Calculations with MACE-MPA-0+D3(BJ) in MACE, one candidate at a time, are used to find which of 12 crystals of space group Imm2 has a formation energy of −3.314 eV/atom, allowing 0.100 eV/atom. Earlier calculations already provide the volume per atom of each candidate, listed in the table below.

```
candidate  volume per atom (Å³)
Zr3Ge3N8                  12.12
In2SeS2                   27.09
WMoTeS3                   19.54
BaSrZr2O6                 14.66
BaCaTi2O6                 12.21
TiAl2PbO6                 10.37
Ga2InN3                   12.66
TaNbN2                    10.73
YTiAl2O6                   9.69
Al2GaP3                   20.20
GaIn4Sb5                  33.45
MgHg4Te5                  34.92
```

In earlier calculations on crystals of space group Imm2, a larger volume per atom has mostly been accompanied by a higher formation energy, which gives the search a sensible direction.

For Ga2InN3, the first crystal tried, the result is −0.412 eV/atom. Being too high, the result points towards a smaller volume per atom, so TiAl2PbO6 is tried next. Its volume per atom is 10.37 Å³, and it yields −2.666 eV/atom. Following a straight line through the last two points leads to a volume per atom of about 9.71 Å³. The best match left is YTiAl2O6, with 9.69 Å³, and the calculation returns −3.248 eV/atom. The result sits close enough to the target to settle the matter, and the search ends with this crystal after three runs.